In this exercise, the change in volume per atom of 9 potassium-doped crystals that contain fluorine is calculated one candidate at a time, using PBEsol in Quantum ESPRESSO 7.5, until one comes within 0.2 % of 3.9 %.

Earlier calculations give the distance to the site's neighbours of each candidate, as listed in the table below.

```
candidate   crystal structure                     defect  mean distance to neighbours (Å)
NaAsF6                    R-3  K-doped, cell of 32 atoms                            2.578
BaAlBO3F2               P-62c  K-doped, cell of 48 atoms                            2.951
AgAuF4                 I4/mcm  K-doped, cell of 24 atoms                            2.650
RbAgF3                 I4/mcm  K-doped, cell of 30 atoms                            3.047
Rb2Zr3OF12               R-3m  K-doped, cell of 36 atoms                            2.788
NaF                 rock salt  K-doped, cell of 32 atoms                            2.477
Na4LiF5                  R-3m  K-doped, cell of 30 atoms                            2.472
TlPF6                    R-3m  K-doped, cell of 32 atoms                            3.050
CsRbNiF6                F-43m  K-doped, cell of 36 atoms                            3.047
```

For potassium-doped crystals that contain fluorine, previous calculations suggest that as the distance to the site's neighbours rises, the change in volume per atom tends to fall. We choose the next candidate on that basis.

The first candidate is K-doped BaAlBO3F2, whose change in volume per atom comes out at 0.9 %. The value lies below the target, and the next choice is therefore K-doped NaAsF6, with a smaller distance to the site's neighbours of 2.578 Å. Its result is 4.0 %. The target of 3.9 % is met within the tolerance, so this is the crystal we wanted.